At which strain along [1-100] under uniaxial stress does the volume per atom of SiGe3 (P-6m2) come to 21.811 Å³, within 0.020 Å³? We answer this with Tersoff calculations in LAMMPS. Calculations are available only at -1, 0, +1 and +2 %.

A first run at 0 % returns 21.941 Å³.

It is known that stretching a crystal usually gives it more volume. As the result was too high, the search moved to -1 % and obtained 21.811 Å³.

The target of 21.811 Å³ is thus met within the tolerance, and the search stops here.